To identify which of 10 crystals with the cubic Laves structure reaches a longitudinal speed of sound of 3.89 km/s, within 0.09 km/s, the candidates are calculated in turn with PET-MAD-S 1.6 in UPET 0.3.1.

Values of the mean nearest-neighbour distance, obtained in earlier calculations, are given for each candidate in the following table.

| candidate | mean nearest-neighbour distance (Å) |
|---|---|
| NaAu2 | 2.9421 |
| Au2Pb | 3.0144 |
| V2W | 2.5982 |
| ZrAl2 | 2.7958 |
| TaV2 | 2.6546 |
| TaNb2 | 2.8469 |
| ZrV2 | 2.7585 |
| MgAg2 | 2.8981 |
| Au2Bi | 3.0055 |
| SrPt2 | 2.9255 |

It is known from earlier results for crystals with the cubic Laves structure that the longitudinal speed of sound is mostly lower when the mean nearest-neighbour distance is larger. The search is directed accordingly.

A longitudinal speed of sound of 4.79 km/s is obtained for the first candidate, ZrV2.

The result exceeds the target, and a candidate with a larger mean nearest-neighbour distance is therefore chosen, namely TaNb2 (2.8469 Å). It yields 4.44 km/s.

From a linear estimate through the last two results, the target corresponds to a mean nearest-neighbour distance of about 2.9858 Å. The closest remaining candidate is Au2Bi, with 3.0055 Å, which yields 3.00 km/s.

A mean nearest-neighbour distance of about 2.9075 Å is estimated for the target by a straight line through the last two points. MgAg2, with 2.8981 Å, comes nearest and yields 3.90 km/s.

The target is met by this crystal, so no further candidates are examined.